The aim is to find the strain along [110] under uniaxial stress at which Ba2ZrTiO6 (P4/mmm) has a density of 6.126 g/cm³, to within 0.007 g/cm³. I use revTPSS in VASP. Runs are available at -1.5, 0, +1.5 and +3 % and at no other settings.

At +1.5 %, the result is 6.032 g/cm³.

My current result is too low, and stretching a crystal usually lowers its density. I therefore chose −1.5 % and obtained 6.127 g/cm³.

This meets the target within the tolerance, which ends the search after two runs.